Search among crystals that contain chlorine for a crystal with a set electronic permittivity

Among 12 crystals that contain chlorine, a crystal with an electronic permittivity of 3.65, within 0.03, is sought. Candidates are calculated one after the other with PBE+D3(BJ) in the unnamed code. The following table lists the band gap of the candidates, taken from earlier calculations.

```
candidate           band gap (eV)
HfCl4 (C2/c)                 3.84
LuYCl6 (C2)                  4.62
SnCl4 (C2/c)                 2.20
CdCl2 (CdI2 type)            3.55
AsCl5 (P2_1/c)               1.37
Sc2Br3Cl3 (R3)               3.05
Cd3Br2Cl4 (P-1)              2.99
CaCdCl4 (P2/m)               3.79
TiCl4 (C2/c)                 2.36
ZrHfCl8 (P2)                 3.61
Zn3CdBr2Cl6 (P3m1)           3.11
CaCl2 (R-3m)                 5.18
```

Earlier results for crystals that contain chlorine show that those with a larger band gap mostly have a lower electronic permittivity. This trend is used to guide the choice of candidates.

A first calculation was made for HfCl4, giving 3.25.

The value is too low. The search moves to a smaller band gap. For Cd3Br2Cl4, with 2.99 eV, the result is 3.67.

Since this crystal meets the target, it is taken as the result of the search, which required two runs.